The target is a formation energy of -2.827 eV/atom for Ta2O5 (Pmmn), with a tolerance of 0.009 eV/atom. We vary the share of Ta replaced by Nb and compute each setting with PBEsol in the unnamed code. The setup permits runs at 0, 25, 50, 75 and 100 %. No intermediate or further settings enter the calculation.

At 75 %, the first calculation yields -2.744 eV/atom.

This is too high, and one run does not show which way to go, so we make a second run at 50 %. It gives -2.788 eV/atom.

A straight line through the two latest runs points to about 28 %. The closest available setting, 25 %, returns -2.832 eV/atom.

This lies within the tolerance, and the search ends after three runs.